The goal is the pressure that brings the lattice parameter c of Mg2AsBr (R3m) to 18.8565 Å, with a tolerance of 0.2000 Å. The runs use PBE in VASP 6.6.1. Our setup supports runs at 0, 2, 4, 6 and 8 GPa only.

A first run at 8 GPa returns 18.1121 Å. The value so far is too low. Since pressure usually shortens the lattice parameters, the search moves to 4 GPa, which gives 19.3884 Å. A linear estimate from the last two runs puts the target near 5.7 GPa. We run at 6 GPa, the closest available setting, and obtain 18.7360 Å. After three runs, the setting 6 GPa gives 18.7360 Å and so meets the target.

The table below lists all runs described above in the order in which they were made.

| pressure (GPa) | c (Å) |
|---|---|
| 8 | 18.1121 |
| 4 | 19.3884 |
| 6 | 18.7360 |